The aim here is to find the biaxial strain in the (001) plane that gives C (diamond) a density of 3.68 g/cm³, within 0.02 g/cm³. I ran the calculations with PBEsol in Quantum ESPRESSO. Runs can be done at -3, -1.5, 0, +1.5 and +3 % and at no other setting.

My first run was at 0 %. It gave 3.54 g/cm³.

The value so far is too low. Since stretching a crystal usually lowers its density, I moved to -3 %, which gave 3.74 g/cm³.

A straight line through the last two runs reaches the target at about -2.1 %. The nearest setting available is -1.5 %, and it gave 3.64 g/cm³.

No setting met the tolerance. The target of 3.68 g/cm³ lies between the results for -3 % and -1.5 %, which are neighbouring settings, but neither result is close enough. The closer of the two is -1.5 %, at 3.64 g/cm³. A straight line between the two results reaches the target at about -2.1 %.